**The biaxial strain in its plane at which MoTeSe (single layer) reaches a target mean nearest-neighbour distance**

This section describes how I searched for the biaxial strain in its plane at which the mean nearest-neighbour distance of MoTeSe (single layer) equals 2.6198 Å within 0.0008 Å, with calculations at the PBE level in GPAW. Only 0, +0.5, +1 and +1.5 % can be used as settings.

Starting at 0 %, I obtain 2.6108 Å. I found the value to be too low. As stretching a crystal usually moves its atoms apart, the next setting to try was +1 %, and it gave 2.6181 Å. The last step went in the right direction but not far enough, so I continued to +1.5 %. It gives 2.6219 Å. No available setting meets the tolerance. The target of 2.6198 Å lies between the results for +1 % and +1.5 %, which are neighbouring settings, but neither is close enough. The closer of the two is +1 %, with 2.6181 Å. A straight line between the two results reaches the target at about +1.22 %.

I summarize every run from this section in the following table, in the order in which it was made.

```
strain (%),mean nearest-neighbour distance (Å)
0,2.6108
1,2.6181
1.5,2.6219
```